# Finding a crystal with a target band gap among crystals that contain zinc

Among 12 crystals that contain zinc, I looked for one with a band gap of 1.46 eV (within 0.08 eV), calculating candidates one by one with PBE+SOC in GPAW. These values refer to structures relaxed beforehand with PBEsol. The mean atomic mass is already known for all candidates:

| candidate | structure | mean atomic mass (u) |
|---|---|---|
| Zn3Te2Se | P-3m1 | 88.39 |
| ZnSnSe2 | R-3m | 85.51 |
| ZnS | wurtzite | 48.72 |
| CdZnS2 | P3m1 | 60.48 |
| ZnSe | wurtzite | 72.18 |
| ZnO | wurtzite | 40.69 |
| TiZnCdSe4 | I-4 | 77.36 |
| MgZn2SeS2 | Imm2 | 49.69 |
| CaZn2SeS2 | Imm2 | 52.32 |
| ZnSiSb2 | P4/mmm | 84.25 |
| Zn3Te2Se | P3m1 | 88.39 |
| ZnTe | wurtzite | 96.49 |

For crystals that contain zinc, previous results indicate that the mean atomic mass and the band gap tend to move in opposite directions: where the mean atomic mass is higher, the band gap is mostly smaller. This informs the order of candidates.

For the first candidate, MgZn2SeS2, the band gap comes out as 2.08 eV. The value is too high. Moving to a higher mean atomic mass, the next candidate was CdZnS2, with 60.48 u, and it gave 1.41 eV. With this result, the crystal sought has been found, after two runs.